The aim of this experiment is to find the biaxial strain in the (10-10) plane at which Zn4CdS5 (R3m) has a strain normal to the plane of 2.109 %, with a tolerance of 0.200 %. The runs use MACE-MPA-0 in MACE. Within this protocol, a run can be made at each of -2.4, -1.2, +1.2 and +2.4 %, and at no setting outside this list.

At −1.2 %, the starting point, the calculation gives 1.082 %.

Because a crystal that is stretched in a plane usually gets thinner across it, a result that is too low tells us which side to search next. The protocol takes −2.4 % and obtains 2.227 %. The deviation from the target is now within the tolerance. The search therefore ends after two runs.